Our target is a mean nearest-neighbour distance of 2.562 Å, within 0.020 Å, among 11 crystals that contain sulfur. Candidates are calculated one at a time with rSCAN in VASP. For guidance we list the known mean atomic mass of each candidate:

```
candidate,mean atomic mass (u)
CaSnS2 (R-3m),55.7
ZnS (zinc blende),48.7
Mg2Ge2SeC2S (Fmm2),41.1
BeCd2Te2S (I-4m2),86.8
Mg2ZnCdSeS3 (Amm2),50.2
Pb5SeS4 (I4/mmm),124.3
Hg2SeS (P-4m2),128.1
Cd5Se4S (R3m),91.0
BaCa2PbBiSbS (I4mm),112.5
Zn3HgS4 (P-4m2),65.6
CdPbTeS (P4/mmm),119.8
```

Earlier work on crystals that contain sulfur shows that their mean atomic mass and mean nearest-neighbour distance mostly rise together: a higher mean atomic mass tends to mean a larger mean nearest-neighbour distance. This informs our choice. For Pb5SeS4, the first candidate, we obtain 2.967 Å. This is too high, so we turn to a crystal with a lower mean atomic mass: Zn3HgS4, whose mean atomic mass is 65.6 u. It gives 2.365 Å. A straight line through the last two results puts the target at a mean atomic mass of about 84.8 u. Of the candidates left, BeCd2Te2S comes nearest, with 86.8 u, and it gives 2.529 Å. Following a straight line through the previous two results, the target lies at a mean atomic mass of about 91.1 u. We therefore take Cd5Se4S, whose mean atomic mass of 91.0 u is closest among the rest, and obtain 2.622 Å. None of the candidates left untried has a mean atomic mass between 86.8 u and 91.0 u, which is where the results and the search rule place the crystal we want. We therefore close the search without a match. Of all the crystals computed, BeCd2Te2S came nearest, at 2.529 Å.